## Selection of a crystal by ionisation energy from films with (110) faces

Target: an ionisation energy of 6.67 eV, within 0.20 eV, among 10 films with (110) faces. Each candidate is calculated in turn with RPBE in SIESTA. The crystal structures were relaxed beforehand with PBEsol. Earlier calculations give the band gap of each candidate, listed below.

| candidate | crystal structure | film | band gap (eV) |
|---|---|---|---|
| BN(110) | zinc blende | 19.1 Å | 2.57 |
| TiO2(110) | C2/m | 7.1 Å | 2.84 |
| CuBr(110) | zinc blende | 7.9 Å | 1.57 |
| SiO2(110) | – | 9 Å, O at the surface | 3.43 |
| Si3Ge2(110) | C2/m | 7.7 Å, H-capped | 1.61 |
| AlN(110) | zinc blende | 9.3 Å | 2.77 |
| ReMoTe2S2(110) | Imm2 | 10.0 Å | 0.20 |
| YSc2N3(110) | I4/mmm | 4.6 Å | 0.37 |
| BaZnF4(110) | Cmc2_1 | 8.0 Å | 5.32 |
| ScN(110) | rock salt | 9.5 Å | 0.43 |

In films with (110) faces, earlier results link a larger band gap mostly to a higher ionisation energy. This trend guides which candidate comes next. TiO2(110) comes first and gives 7.10 eV. The value is above the target. A candidate with a smaller band gap, BN(110) at 2.57 eV, gives 6.58 eV. The result is within tolerance, and the search ends with this crystal after two runs.